The volume per atom across crystals that contain boron: locating a target value

We search 11 crystals that contain boron for one with a volume per atom of 11.1 Å³ within 0.4 Å³, calculating volume per atom with BEEF-vdW in VASP 6.6.1 for one candidate at a time.

The mean atomic mass of each candidate is known beforehand and listed below.

```
candidate	mean atomic mass (u)
Ni2B (antifluorite)	42.7
BS (wurtzite)	21.4
InBSb2 (P3m1)	92.3
AlB2 (P6/mmm)	16.2
Pd2B (Pnnm)	74.5
Ni3PdB2 (Pm)	50.7
BSbAsP (R3m)	59.6
InBAsP (R3m)	57.9
Zr2AlB6 (R-3m)	30.5
ZrB2 (P6/mmm)	37.6
GaBAsP (R3m)	46.6
```

Candidates are ordered using a trend found earlier for crystals that contain boron, in which a higher mean atomic mass mostly goes with a larger volume per atom. Initial candidate: Zr2AlB6, with 9.8 Å³. The value falls short of the target. ZrB2, whose mean atomic mass is higher at 37.6 u, is calculated next. It gives 10.3 Å³. Linear estimate: mean atomic mass of about 49.0 u. Among the remaining candidates, Ni3PdB2 (50.7 u) is nearest and yields 10.5 Å³. From a linear fit to the last two results, the target corresponds to a mean atomic mass near 90.0 u. InBSb2, at 92.3 u, is calculated next: 27.1 Å³. The next candidate, InBAsP, has a lower mean atomic mass of 57.9 u, chosen because the last result was too high. Its result is 19.3 Å³. The search concludes with a negative result. From the values obtained and the guiding rule, the mean atomic mass of the sought crystal is bounded by 50.7 u and 57.9 u. No untried candidate falls between these bounds. The closest result, 10.5 Å³, was obtained for Ni3PdB2, after five runs in total.